The aim is to find the strain along [100] under uniaxial stress that brings the mean nearest-neighbour distance of BaSrTa2O6 (Amm2) to 2.1756 Å, within 0.0004 Å. This is done by a sequence of calculations with PET-MAD-S 1.6 in UPET 0.3.1. The settings open to calculation are restricted to 0, +0.8, +1.6 and +2.4 %.

The search is begun at 0 %, where 2.1686 Å is obtained.

The value obtained so far is too low. Since stretching a crystal usually moves its atoms apart, the next run is made at +1.6 %, which gives 2.1754 Å. The deviation from the target of 2.1756 Å is within the tolerance, so the search stops here, after two runs in all.